Exercise: search 9 crystals that contain silver for a minimum direct gap of 2.5 eV. The tolerance is 0.1 eV. We calculate one candidate at a time with r2SCAN in GPAW 26.7.0. The crystal structures were relaxed beforehand with PBE.

The following table lists the mean atomic mass of each candidate, which is known beforehand.

| candidate | mean atomic mass (u) |
|---|---|
| V4AgBiO12 (P-1) | 40 |
| BaAg2SnSe4 (I222) | 98 |
| AgBiSe2 (R-3m) | 119 |
| In2CuAgSe2S2 (P-4) | 78 |
| AlAgSe2 (I-42d) | 73 |
| NaAgCl2 (P3m1) | 50 |
| K3Cr2AgO8 (P-3m1) | 33 |
| SrAgSeF (P4/nmm) | 73 |
| Cs2InAgBr6 (Fm-3m) | 97 |

For crystals that contain silver, earlier results link the mean atomic mass to the minimum direct gap. A higher mean atomic mass mostly comes with a smaller minimum direct gap. The search follows this trend. Step 1: calculate V4AgBiO12. The result is 1.7 eV. Too low. Next comes K3Cr2AgO8, with a lower mean atomic mass of 33 u. It yields 2.5 eV. The tolerance is met. We have found the crystal after two runs.